### Candidates with a given band gap from crystals that contain oxygen

This section looks for a crystal among 8 crystals that contain oxygen whose band gap is 5.63 eV, within 0.20 eV. Candidates are calculated one after another with PBEsol+D3 in GPAW 26.7.0. All structures were first relaxed with PBEsol, and these relaxed structures were used here.

The following table lists the known mean atomic mass of each candidate.

\begin{tabular}{lr}
\hline
candidate & mean atomic mass (u) \\
\hline
Si2GeO6 (C222) & 24.98 \\
Mg4ZnCdO6 (P2/m) & 30.92 \\
InHgO (Cmme) & 110.47 \\
Cd2SnO4 (Pbam) & 58.22 \\
Ba2LiInO4 (P4/mmm) & 57.55 \\
SiO2 (C222\_1) & 20.03 \\
Mg2ZnO3 (C2/m) & 27.00 \\
ZnSiO3 (R32) & 28.29 \\
\hline
\end{tabular}

For crystals that contain oxygen, earlier results suggest that the band gap is mostly smaller where the mean atomic mass is higher. Candidates are chosen with this in mind.

First in line is Si2GeO6, with a band gap of 4.62 eV. With the result too low, SiO2 follows, having a lower mean atomic mass of 20.03 u. It gives 5.62 eV. This crystal is the one that was looked for, found after two runs.